Question: at which biaxial strain in the (001) plane does the density of K2AuAs (Cmcm) reach 4.673 g/cm³, within 0.010 g/cm³? Calculations with PBE in SIESTA 5.4.2 are used to answer it. Runs are available only at -2, -1, 0, +1 and +2 %.

At 0 %, the starting point, the result is 4.765 g/cm³.
Current result: too high. It is known that stretching a crystal usually lowers its density. That points to +1 %, which gives 4.710 g/cm³.
On a linear estimate the target lies at about +1.7 %. Running at the nearest available setting, +2 %, yields 4.653 g/cm³.
The search ends without a match. The target of 4.673 g/cm³ lies between the results for +1 % and +2 %, two neighbouring settings, but neither is within tolerance. The closest is +2 %, with 4.653 g/cm³. A straight line between the two results reaches the target at about +1.6 %.